The question was which of 10 crystals of space group P3m1 that contain oxygen came to a maximum atomic spin moment of 2.64 μB, within 0.30 μB. Candidates were calculated one after the other with PBE in VASP 6.6.1. Known from previous calculations, the mean nearest-neighbour distance of the candidates was as follows.

```json
[
  {"candidate": "LaFeO3", "mean nearest-neighbour distance (Å)": 2.10},
  {"candidate": "MnZn3Cd2O6", "mean nearest-neighbour distance (Å)": 2.04},
  {"candidate": "LaGdTeO2", "mean nearest-neighbour distance (Å)": 2.51},
  {"candidate": "Mg2CdCo3O6", "mean nearest-neighbour distance (Å)": 2.14},
  {"candidate": "LaGdO3", "mean nearest-neighbour distance (Å)": 2.36},
  {"candidate": "MgCu2O3", "mean nearest-neighbour distance (Å)": 1.96},
  {"candidate": "LaNdO3", "mean nearest-neighbour distance (Å)": 2.40},
  {"candidate": "MgCdCu2O4", "mean nearest-neighbour distance (Å)": 2.02},
  {"candidate": "Zn2Cd3CuO6", "mean nearest-neighbour distance (Å)": 2.06},
  {"candidate": "ZnCuO2", "mean nearest-neighbour distance (Å)": 1.97}
]
```

Previous results for crystals of space group P3m1 that contain oxygen had shown that the maximum atomic spin moment was mostly larger where the mean nearest-neighbour distance was larger. This was used to pick candidates.

Started with MgCdCu2O4, which gave 0.48 μB.

Since the value was too low, the next candidate needed a larger mean nearest-neighbour distance. Mg2CdCo3O6, at 2.14 Å, was run and gave 2.60 μB.

The value fell within the tolerance, so the search ended with this crystal.